**Biaxial strain in its plane and the minimum direct gap of Ge4Te2SeS (single layer)**

At which biaxial strain in its plane does the minimum direct gap of Ge4Te2SeS (single layer) come to 0.758 eV, within 0.009 eV? The question is addressed by calculations with PBE, carried out in CP2K. For the relaxation of the structures, which was done first, rev-vdW-DF2 was used. Runs can be carried out at 0, +1, +2 and +3 %, and at no other settings.

For the first run, at 0 %, the value obtained is 0.643 eV.
Because the opening run at the extreme end of the range already produced a value below the target, the search could move in one direction only. At +2 % the result was 0.760 eV.
In total two runs were needed, as this result falls within the tolerance.
From interpolation between the runs, a value of exactly 0.758 eV is expected at about +1.97 %.